**Pressure required for a target volume per atom in ScRu (CsCl type)**

Target: a volume per atom of 15.666 Å³ for ScRu (CsCl type), within 0.040 Å³. Parameter: pressure. Method: TPSS in VASP 6.6.1. Settings other than 0, 2, 4, 6 and 8 GPa cannot be run.

Run 1 at 4 GPa gives 15.861 Å³. So far the value is too high. It is known that pressure lowers the volume per atom. The next setting is therefore 6 GPa, which gives 15.680 Å³. The result is within the tolerance, so no further runs are needed. Total: two runs.